At which biaxial strain in the (100) plane does Pb3O4 (Pbam) have a mean nearest-neighbour distance of 2.2362 Å, within 0.0010 Å? To find out, we run PBEsol calculations in VASP 6.6.1 at several settings. Calculations are available only at -1.5, -0.75, 0, +0.75 and +1.5 %, so the answer has to be chosen from among these settings.

The search opens with a run at +0.75 %, which gives 2.2473 Å.

The result up to now is too high. It is known that stretching a crystal usually moves its atoms apart, so the setting should be changed in that sense, and we therefore try 0 %, obtaining 2.2420 Å.

The linear estimate from the last two runs is about -0.82 %, so the next run is at the nearest available setting, -0.75 %. It gives 2.2367 Å.

This is within the tolerance, so the search ends here after three runs.